## A target density for RbNaLi2O2 (Pmn2_1): search over the strain along [001] under uniaxial stress

For RbNaLi2O2 (Pmn2_1), a density of 2.770 g/cm³ is wanted, within 0.004 g/cm³. The strain along [001] under uniaxial stress that gives it is found from PET-MAD-S 1.6 calculations in UPET. The runs are limited to -1.2, 0, +1.2 and +2.4 %.

The first run is made at 0 %. It gives 2.745 g/cm³. -1.2 % is chosen next. The reason is that the current value is too low and stretching a crystal usually lowers its density. The run at -1.2 % gives 2.772 g/cm³.

This lies within the tolerance of the target. The search is finished after two runs. The exact target, 2.770 g/cm³, is expected at about -1.11 % by interpolation between the runs.